Which biaxial strain in the (0001) plane brings Zn3Te2Se (P3m1) to the wanted density

You wanted to know at which biaxial strain in the (0001) plane Zn3Te2Se (P3m1) has a density of 5.200 g/cm³, to within 0.010 g/cm³. I ran SevenNet-0 in SevenNet 0.13.0 at several settings to find out. For the setting itself, the options are limited to -2, -1, 0, +1 and +2 %.

I started at 0 %, which gave 5.324 g/cm³. With the current value too high, and given that stretching a crystal usually lowers its density, the sensible next step was +1 %. It produced 5.259 g/cm³.

The last two runs, joined by a straight line, point to roughly +1.9 %. I used +2 %, the closest available, and it gave 5.196 g/cm³. This lands close enough to the target of 5.200 g/cm³, and the search ended after three runs.